This search runs through 15 crystals that contain thallium one at a time, calculating the volume per atom with r2SCAN in the unnamed plane-wave code, until one gives 18.5 Å³ within 0.8 Å³. The mean atomic mass of every candidate is already known and is listed below.

```
candidate            mean atomic mass (u)
TlPd5Se (P4/mmm)                      116
Tl2ICl (P4/mmm)                       143
Ti12In2TlSn (P-6m2)                    70
Tl3AsSe2S (Cm)                        125
Mg2ZnTl (F-43m)                        80
Al2TlAgF8 (I4/mmm)                     43
TlCu7O4 (C2/m)                         59
YTlO3 (R32)                            68
TlAgSe2 (I-42d)                       118
AlTlAsP (R3m)                          84
TlAgTe (P-6m2)                        147
TlAgTe (Pnma)                         147
Tl2CuAgTe4 (I-4)                      136
Mg2TlCd (F-43m)                        91
TlBi (CsCl type)                      207
```

For crystals that contain thallium, earlier results link a higher mean atomic mass to a larger volume per atom in most cases. Candidates are chosen with this in mind. First, Al2TlAgF8 is calculated. Result: 13.3 Å³. The result falls short of the target. Next comes YTlO3, whose mean atomic mass is higher at 68 u. Result: 14.6 Å³. A straight line through the two latest results gives a mean atomic mass of about 143 u. Tl2ICl comes nearest with 143 u, and its result is 39.4 Å³. Linear estimate from the last two results: a mean atomic mass of about 80 u. The closest remaining candidate is Mg2ZnTl, at 80 u. Result: 21.3 Å³. By a linear estimate, the target corresponds to a mean atomic mass of about 70 u. Among the remaining crystals, Ti12In2TlSn at 70 u is closest. It gives 18.0 Å³. The crystal meets the criterion, so no further candidate is needed. Total: five runs.